# Search for the biaxial strain in the (010) plane that gives SnO2 (Pbcn) the wanted density

Here the question is at what biaxial strain in the (010) plane the density of SnO2 (Pbcn) comes to 7.17 g/cm³ within 0.01 g/cm³, and it is answered by PET-MAD-S 1.6 calculations run in UPET. Only the settings -2, -1, 0, +1 and +2 % were accessible in the calculations.

Starting at 0 %, the calculation yields 7.03 g/cm³. So far the result is too low, and stretching a crystal usually lowers its density. The search therefore moves to −2 %, where the value is 7.17 g/cm³. Since this is within the tolerance, no further runs are needed, and the search is complete after two runs.